Among 11 crystals of space group R3, a crystal is sought whose band gap equals 3.691 eV to within 0.200 eV. Candidates are calculated one after the other with r2SCAN in GPAW. The table below gives, for each candidate, the formation energy from earlier calculations.

```json
[
  {"candidate": "Ge4P7N", "formation energy (eV/atom)": 0.1734},
  {"candidate": "TiNi8Si6Ge", "formation energy (eV/atom)": -0.3717},
  {"candidate": "Cd2Ge2N3Cl3", "formation energy (eV/atom)": -0.2939},
  {"candidate": "Pd3PtSi4", "formation energy (eV/atom)": -0.3014},
  {"candidate": "Zr3Si3N8", "formation energy (eV/atom)": -1.2715},
  {"candidate": "Al3InO6", "formation energy (eV/atom)": -2.8533},
  {"candidate": "Zn2Ge2N3Cl3", "formation energy (eV/atom)": -0.3635},
  {"candidate": "Nb3AlPtMo3", "formation energy (eV/atom)": -0.2784},
  {"candidate": "Hg2Ge2N3Cl3", "formation energy (eV/atom)": 0.0019},
  {"candidate": "LaLuScAlO6", "formation energy (eV/atom)": -3.5119},
  {"candidate": "MgHfCdGeO6", "formation energy (eV/atom)": -2.4983}
]
```

Among crystals of space group R3, a higher formation energy has mostly gone with a smaller band gap in earlier results, and the search makes use of this.

The search begins with Hg2Ge2N3Cl3, which gives 0.621 eV. This is too low, so a crystal with a lower formation energy is taken next: MgHfCdGeO6, whose formation energy is -2.4983 eV/atom. It gives 3.692 eV. Having reached the target after two runs, the search ends with this crystal.